# Finding the biaxial strain in the (001) plane that gives AlGa7P8 (P-4m2) a chosen strain normal to the plane

For AlGa7P8 (P-4m2), a strain normal to the plane of -1.2 % is targeted, with a tolerance of 0.2 %. The biaxial strain in the (001) plane is varied, and each setting is calculated with r2SCAN+D3(BJ) in the unnamed plane-wave code. Only the settings -2.4, -1.2, +1.2 and +2.4 % are accessible in the calculations.

A first calculation is made at +2.4 %. It yields -2.2 %. The value obtained so far was too low. It is known that a crystal that is stretched in a plane usually gets thinner across it. The next run therefore used +1.2 %, on the side this points to. It gave -1.1 %. This result lies within the tolerance, so the search ends here. The setting for exactly -1.2 %, interpolated between the runs, is about +1.31 %.